We look for a density of states near the Fermi level of 1.76 states/eV per atom, within 0.02 states/eV per atom, among 10 crystals that contain calcium. Each candidate is calculated in turn with PBE in Quantum ESPRESSO. The volume per atom of each candidate is known from earlier calculations:

```
candidate	structure	volume per atom (Å³)
CaLi5	P6/mmm	24.43
SrCaZrFeO6	F-43m	12.22
CaZrSi2Sb2	Imm2	24.22
Ca2WN2	C2/m	16.73
CaZrRuPbO6	F-43m	13.23
Ba3Ca	P6_3/mmc	57.90
CaBe2Ge2	P4/nmm	16.03
CaYAl8	Cmmm	20.49
CaZrSb2	R-3m	28.28
CaLaSn2O6	R32	14.27
```

The choice is guided by a trend seen earlier for crystals that contain calcium. Those with a larger volume per atom mostly show a higher density of states near the Fermi level. Candidate 1 is CaLi5. The calculation gives 0.60 states/eV per atom. Below the target. Next is Ba3Ca, with a volume per atom of 57.90 Å³, which is larger. The calculation gives 1.76 states/eV per atom. This crystal is the one that was looked for, so the search stops here.